# Finding a wanted formation energy among crystals that contain tantalum

Using r2SCAN+rVV10 in the unnamed plane-wave code, I calculate the formation energy of one candidate at a time until one of 9 crystals that contain tantalum reaches -2.0031 eV/atom, within 0.1000 eV/atom. I do not need to calculate the mean atomic mass. It is known for all candidates and listed here.

```
candidate         mean atomic mass (u)
TaVO5 (P2_1/m)                    44.6
Ta3VO10 (Amm2)                    53.8
TaNiGe (P6_3mc)                  104.1
LiTaO3 (Cmcm)                     47.2
TaSbO5 (Cmmm)                     54.7
TaNbP2 (P-6m2)                    84.0
TaSnPbC (R3m)                    129.7
TiTaNbRu3 (P4mm)                 104.2
ScTaO4 (Pnc2)                     48.3
```

I choose the next candidate using a trend from earlier results: in crystals that contain tantalum, a higher mean atomic mass mostly comes with a higher formation energy.

I begin the search with TiTaNbRu3 and obtain a formation energy of -0.4919 eV/atom.

Since the value is too high, I choose a crystal with a lower mean atomic mass, namely TaSbO5 at 54.7 u. Its result is -2.0221 eV/atom.

With this crystal I have found the one with -2.0031 eV/atom, after two runs in all.